Tuning the basal-plane Drude plasma energy of Y2C (R-3m) by pressure

For Y2C (R-3m), which pressure gives a basal-plane Drude plasma energy of 3.059 eV, within 0.010 eV? Each run is a PBEsol calculation in the unnamed plane-wave code. Runs can be made only at 0, 1.5, 3, 4.5 and 6 GPa. Settings in between cannot be run.

Start at 0 GPa. Result: 2.944 eV.

The first run used a setting at one end of the range. Its result was too low. Only settings on one side remain. The next run uses 3 GPa and gives 3.055 eV. That meets the tolerance, and the search stops after two runs.